## Selecting among crystals that contain vanadium by density

There are 12 crystals that contain vanadium to choose from. The aim is a density of 10.39 g/cm³, within 0.20 g/cm³. Candidates are calculated one after the other with r2SCAN in VASP 6.6.1. Before the search, the mean atomic mass is known for all candidates. Here are the values.

| candidate | mean atomic mass (u) |
|---|---|
| TaVMo8Si3Ge3 (C2) | 81.4 |
| V3GeSnC3 (Pmm2) | 47.5 |
| ZrNbV2Si4 (Pmm2) | 49.8 |
| Nb3VN5 (Cm) | 44.4 |
| TiV3Cr8 (P-4m2) | 51.4 |
| ZrVC2 (P4/mmm) | 41.5 |
| TiVSi2 (R-3m) | 38.7 |
| NbV3C4 (Cmmm) | 36.7 |
| V3Pt (Cu3Au type) | 87.0 |
| VPt (Pmma) | 123.0 |
| Cs2CaV4O12 (P4/mmm) | 36.9 |
| SrVAs2 (P2_1/c) | 72.1 |

Earlier results for crystals that contain vanadium help here. In them, mean atomic mass and density mostly increase together. The choice of candidate follows from this. The first candidate is NbV3C4. Its density comes out at 6.38 g/cm³. The value is too low. We therefore choose a crystal with a higher mean atomic mass. That crystal is SrVAs2, with 72.1 u. It gives 4.36 g/cm³. SrVAs2 did not bring the value closer to the target. The rule of thumb fails in this case. So the mean atomic mass does not settle everything. We go on with the search. Since the result is too low, the next candidate has a higher mean atomic mass. It is VPt, whose mean atomic mass is 123.0 u. The calculation gives 14.54 g/cm³. The value lies above the target. So the next candidate should have a lower mean atomic mass. We take V3Pt, whose mean atomic mass is 87.0 u. The result is 10.43 g/cm³. This value is close enough to 10.39 g/cm³. The search is complete after four runs.